### Finding the biaxial strain in the (001) plane at which SnSb (rock salt) reaches a given density

The task is to determine at which biaxial strain in the (001) plane the density of SnSb (rock salt) comes to 6.876 g/cm³ within 0.010 g/cm³. Each run is a PBEsol calculation in VASP 6.6.1. Runs are available only at 0, +0.8, +1.6 and +2.4 %, and no intermediate settings may be used.

Our first run is made at 0 %, and it gives 7.073 g/cm³. At this stage the value is too high. It is known that stretching a crystal usually lowers its density, and so the setting +0.8 % should bring the value closer to the target. The run gives 6.973 g/cm³.

A straight line through the last two runs reaches the target at about +1.58 %. The nearest available setting is +1.6 %, and it gives 6.877 g/cm³. The result is within the tolerance of the target, so we stop here, having made three runs.

The runs discussed so far are gathered here, listed in the order in which they were performed.

| strain (%) | density (g/cm³) |
|---|---|
| 0 | 7.073 |
| 0.8 | 6.973 |
| 1.6 | 6.877 |